This work finds, by MS-B86bl calculations with VASP, the share of P replaced by As for which the volume per atom of BP (wurtzite) equals 12.329 Å³ to within 0.100 Å³. Runs are available at 0, 25, 50, 75 and 100 % and at no intermediate values.

A first calculation at 0 % returns 11.757 Å³. An initial calculation at the limit of the range gave a value below the target. Only settings in one direction are therefore left, and 25 % follows with 12.262 Å³. Since this matches the target of 12.329 Å³ within the tolerance, no further runs are needed.